# FeNi2Pt (Pm): setting the formation energy by share of Pt replaced by Co

For FeNi2Pt (Pm), the formation energy depends on share of Pt replaced by Co. Which value gives −0.0268 eV/atom, within 0.0060 eV/atom? PBEsol calculations in GPAW 26.7.0 decide. Only a limited set of settings is available. It consists of 0, 33.3, 66.7 and 100 %.

Run one is at 100 %. It yields −0.0154 eV/atom. Because the first run sat at the end of the range and came out too high, only one side can be searched. 33.3 % is tried next. It yields −0.0823 eV/atom. Between 33.3 % and 100 % the target is crossed. So the next run is at 66.7 %. It gives −0.0461 eV/atom. So no available setting works. The neighbours 66.7 % and 100 % bracket −0.0268 eV/atom, but both results fall outside the tolerance. 100 % is closest, with −0.0154 eV/atom. A straight line through the two results meets the target at roughly 88 %.

Below, the same runs are shown as a table, from first to last.

```
share replaced (%)  formation energy (eV/atom)
100                                    −0.0154
33.3                                   −0.0823
66.7                                   −0.0461
```